Search over share of Cl replaced by Br for a target band gap of Mg4AsCl5 (P-62m)

Target: a band gap of 3.6 eV (tolerance 0.1 eV) for Mg4AsCl5 (P-62m), to be reached by adjusting the share of Cl replaced by Br. Method HSE06, code VASP. Geometries were taken from a prior relaxation with r2SCAN. The available settings are 0, 20, 60, 80 and 100 %, and runs at any other setting are not possible.

A first calculation at 80 % yields 2.8 eV. This is under the target. A second point is needed to see which way to move, so the next run is at 60 %: 3.0 eV.

The last two results, joined by a straight line, reach the target at about 0 %. At 0 %, the nearest available setting, the result is 3.6 eV. That meets the target of 3.6 eV. Search complete.